At which biaxial strain in the (0001) plane does the band gap of MgSiO3 (R3c) reach 6.14 eV, within 0.05 eV? Calculations with r2SCAN in VASP answer this. Geometries come from an earlier relaxation with PBE. At settings other than -2.4, -1.2, 0, +1.2 and +2.4 %, no runs can be done.

With 0 % as the starting point, the value is 5.90 eV.

With the value below target and no direction yet known, a run at -1.2 % follows and yields 6.12 eV.

The target of 6.14 eV is met within the tolerance, and the search is complete after two runs.